## Screening crystals of two elements for a given minimum direct gap

Using GPAW with SCAN, we calculate the minimum direct gap of 13 crystals of two elements one by one until one comes to 6.29 eV, within 0.20 eV. All crystals entered the calculations in structures previously relaxed with PBEsol.

For every candidate, the mean atomic mass is known beforehand and given below.

| candidate | structure | mean atomic mass (u) |
|---|---|---|
| RuO2 | fluorite | 44.36 |
| InS | Pnnm | 73.44 |
| TiO2 | I4_1/amd | 26.62 |
| SiO2 | Pna2_1 | 20.03 |
| SiC | P6_3mc | 20.05 |
| InSe | Pnnm | 96.90 |
| SnO2 | rutile | 50.24 |
| PbS | rock salt | 119.63 |
| SnO2 | P3_121 | 50.24 |
| CdTe | wurtzite | 120.00 |
| HfO2 | rutile | 70.16 |
| AlN | zinc blende | 20.49 |
| Si2Ge | P-3m1 | 42.93 |

The choice is guided by earlier results for crystals of two elements: where the mean atomic mass is higher, the minimum direct gap is mostly smaller.

1. The first result, for RuO2, is 1.63 eV.
2. This is too low, so the next candidate has a lower mean atomic mass: SiO2, with 20.03 u. It gives 6.31 eV.

The result is close enough to 6.29 eV, and this crystal completes the search.